The question here is at which share of S replaced by Se the transverse speed of sound of CaS (rock salt) reaches 3.40 km/s, within 0.05 km/s. Calculations with PBEsol in VASP are used to answer it. Calculations are available only at the following settings: 0, 25, 50, 75 and 100 %.

At 100 %, the first run gives 2.98 km/s. The opening run was placed at the edge of the range of settings. Its result fell short of the target, which leaves only the settings on one side to explore. Moving to 75 % gives 3.16 km/s. Drawing a straight line through the two most recent results, the target lies at roughly 42 %. At the nearest setting, 50 %, the result is 3.38 km/s. This is within the tolerance, so the search ends here after three runs.